Using PBEsol+D3(BJ) in SIESTA, we work through 8 crystals that contain zinc, one at a time, in search of an elastic constant C33 of 258.81 GPa within 6.00 GPa.

The table below collects the formation energy of every candidate from earlier calculations.

| candidate | formation energy (eV/atom) |
|---|---|
| Zn5Te2S3 (I-4m2) | -0.478 |
| ZnSnO3 (R32) | -1.646 |
| Zn4CdSe3S2 (I-4m2) | -0.589 |
| Zn2HgTe2Se (I-4m2) | -0.177 |
| MgZnSe2 (P3m1) | -0.835 |
| Ca2ZnN2 (I4/mmm) | -1.116 |
| MgZnSe2 (P6_3mc) | -0.836 |
| ZnAlAsSe (R3m) | -0.448 |

Among crystals that contain zinc, a higher formation energy mostly goes with a lower elastic constant C33, according to earlier results. The search uses this to pick the next candidate.

The first candidate is ZnAlAsSe, and its elastic constant C33 comes out as 127.92 GPa. To bring the result up, we take a crystal with a lower formation energy, namely Ca2ZnN2 at -1.116 eV/atom. Its result is 258.01 GPa. The result matches the target within the tolerance, which identifies this crystal as the one sought.